At which biaxial strain in the (001) plane does the in-plane stress of SiGe5N8 (Pm) reach 5.15 GPa, within 0.50 GPa? Calculations with PBEsol in VASP 6.6.1 answer this. Calculations can only be carried out at the following settings: -1.5, -0.75, +0.75 and +1.5 %.

The first run, at -1.5 %, gives -5.67 GPa.
The value so far is too low. Since more stretching needs more tensile stress, the next setting to try is +0.75 %, which gives 2.68 GPa.
The linear estimate from the last two runs is about +1.42 %. The closest setting we can use is +1.5 %, and there the result is 5.26 GPa.
Since this value lies within the tolerance, no further run is needed.